# Biaxial strain in the (001) plane and the maximum zone-centre phonon frequency without LO shift of ZnHg3Te4 (P-4m2): locating a target value

We want the maximum zone-centre phonon frequency without LO shift of ZnHg3Te4 (P-4m2) to be 169 cm⁻¹, within 1 cm⁻¹. The question is which biaxial strain in the (001) plane gives this. Calculations with LDA in GPAW answer it. The runs can be done at -1.2, 0, +1.2 and +2.4 %. No other settings are possible.

The first run is at 0 %. It gives 177 cm⁻¹.

This is too high. One run does not show which way to go. So a second run is made at +1.2 %. It gives 173 cm⁻¹.

A straight line through the last two runs reaches the target at about +2.4 %. The nearest setting available is +2.4 %. It gives 169 cm⁻¹.

The target of 169 cm⁻¹ is reached within the tolerance. The search ends after three runs.